At what biaxial strain in the (100) plane does the density of SnTe (Pnma) reach 6.45 g/cm³, within 0.02 g/cm³? We answer this with calculations using r2SCAN+rVV10 in the unnamed code. Only the following settings are available for runs: -3, -2, -1 and 0 %.

The run at 0 % comes first and gives 6.34 g/cm³. At this stage the value is too low. Physics helps with the next step: stretching a crystal usually lowers its density. We therefore choose −1 %, which gives 6.45 g/cm³. This result is close enough to the target of 6.45 g/cm³, and we stop here after two runs.